Calculations with r2SCAN in the unnamed code are performed on one candidate at a time to find which of 13 point defects in crystals that contain oxygen has a defect formation energy of 6.24 eV, within 0.60 eV.

Values of the outward shift of the neighbours are available from earlier calculations for all candidates and are collected in the table below.

\begin{tabular}{lrrr}
\hline
candidate & crystal structure & defect & mean outward shift of neighbours (Å) \\
\hline
Ba2ZrSnO6 & P4/mmm & O vacancy (next to 2 Zr), cell of 29 atoms & -0.005 \\
CdSbO3 & R3 & Cd vacancy (site 2 of 2), cell of 29 atoms & 0.151 \\
ThZrTiO6 & Cm & Ti-on-Th antisite, cell of 36 atoms & -0.268 \\
LuScB2O6 & R-3 & O vacancy, cell of 39 atoms & -0.170 \\
SiGeO4 & I4\_1md & O vacancy (next to 2 Ge and 1 Si), cell of 47 atoms & -0.139 \\
La3NbO7 & Cmcm & Nb vacancy, cell of 43 atoms & 0.235 \\
Li3AlGa2O6 & Cm & O vacancy (site 3 of 4), cell of 35 atoms & -0.033 \\
Ba3Sn2PbO9 & P-3m1 & Sn vacancy, cell of 29 atoms & 0.106 \\
Ba2NbGaO6 & P4/mmm & Nb vacancy, cell of 39 atoms & 0.225 \\
K2TaNbO6 & Cm & O vacancy (site 4 of 4), cell of 29 atoms & 0.077 \\
Pb2TeO5 & C2/m & Te-on-Pb antisite (site 2 of 2), cell of 32 atoms & -0.136 \\
Ba2TiRuO6 & P4/mmm & Ru-on-Ti antisite, cell of 40 atoms & 0.010 \\
ZrHf3O8 & Amm2 & O vacancy (site 4 of 6), cell of 23 atoms & -0.073 \\
\hline
\end{tabular}

The choice of candidates was guided by earlier results for point defects in crystals that contain oxygen, according to which those with a larger outward shift of the neighbours mostly show a higher defect formation energy.

For the Sn vacancy in Ba3Sn2PbO9, the first crystal calculated, the defect formation energy comes out as 12.30 eV. This result is too high, so a crystal with a smaller outward shift of the neighbours is taken next: the O vacancy in ZrHf3O8, with an outward shift of the neighbours of -0.073 Å. It gives 6.54 eV. This crystal is therefore the one that was sought, and the search was concluded after two runs.